We search for the biaxial strain in the (0001) plane at which the mean nearest-neighbour distance of Ge2BiSb3Te8 (R3m) reaches 3.014 Å within 0.002 Å, computing each run with rev-vdW-DF2 in VASP. The setup permits runs at -1.5, -0.75, 0, +0.75 and +1.5 %. No intermediate or further settings enter the calculation.

At 0 %, the first calculation yields 3.007 Å. So far the value is too low. We know that stretching a crystal usually moves its atoms apart. The next run therefore uses +0.75 % and returns 3.015 Å. The value falls within the tolerance. We stop the search. Interpolating between the runs, we place exactly 3.014 Å at about +0.656 %.